# Which biaxial strain in the (001) plane gives Fe8Co7Ni (P4/mmm) the volume per atom I wanted

I wanted to find the biaxial strain in the (001) plane at which Fe8Co7Ni (P4/mmm) has a volume per atom of 11.29 Å³, give or take 0.01 Å³, and used EAM in LAMMPS 22 Jul 2025 to get there. Keep in mind that I can only compute at -3, -2, -1 and 0 %.

My first run was at 0 %, which gives 11.39 Å³. So far the value is too high. We know that stretching a crystal usually gives it more volume, so the next setting I tried was −2 %. It gave 11.29 Å³. That meets the target within the tolerance, after two runs.